At which biaxial strain in the (010) plane does the band gap of HfTi3O8 (Cmmm) reach 1.814 eV, within 0.007 eV? We answer this with PBE calculations in CP2K. Our calculations admit no settings other than -1.5, -0.75, 0, +0.75 and +1.5 %.

We start the search at 0 %, which gives 1.892 eV. We are above the target but cannot yet tell which way to move, so we calculate at −1.5 % as well. This gives 1.964 eV. A straight line through the last two runs reaches the target at about +1.62 %. The nearest available setting is +1.5 %, and it gives 1.815 eV. With 1.815 eV at +1.5 %, we reach the target. The search takes three runs in all.